Calculations with PET-OMat-S+D3(BJ) in UPET are made for one candidate after another, to find which of 14 crystals of four elements has an elastic constant C33 of 106.7 GPa within 10.0 GPa.

Earlier calculations give the volume per atom of each candidate, listed below.

| candidate | volume per atom (Å³) |
|---|---|
| TiSn3SeS7 (P3m1) | 22.1 |
| Hg3TeSeS (P3m1) | 30.1 |
| ZrSn2Se2S4 (P3m1) | 23.2 |
| Li2CdSnS4 (I-42m) | 22.0 |
| AlGaSbAs (R3m) | 26.1 |
| AlGa2SbAs2 (I-4m2) | 24.8 |
| Sc2GaIn2N5 (R3m) | 11.5 |
| In8Te4Se3S (P3m1) | 31.8 |
| LiGeBS4 (I-4) | 18.5 |
| Ti2AlNi2P (R3m) | 14.1 |
| GeSnSe3S (P3m1) | 23.3 |
| BaNb2P2O11 (R-3m) | 15.0 |
| TaNb2BiO10 (P-4) | 14.2 |
| Y2ScAlN4 (R3m) | 12.0 |

Previous calculations on crystals of four elements show a tendency for the elastic constant C33 to be lower when the volume per atom is larger, and this informs the selection.

First, Hg3TeSeS is calculated, giving 77.1 GPa. This is too low, so a crystal with a smaller volume per atom is taken next: AlGa2SbAs2, whose volume per atom is 24.8 Å³. It gives 88.8 GPa. Drawing a straight line through the two latest results gives a volume per atom of about 16.7 Å³. BaNb2P2O11, with 15.0 Å³, is closest among those left and yields 96.4 GPa. The result falls short of the target, so the search turns to a smaller volume per atom. With TaNb2BiO10, whose volume per atom is 14.2 Å³, the value is 106.6 GPa. With the target at 106.7 GPa, this result is close enough, and the search concludes with this crystal.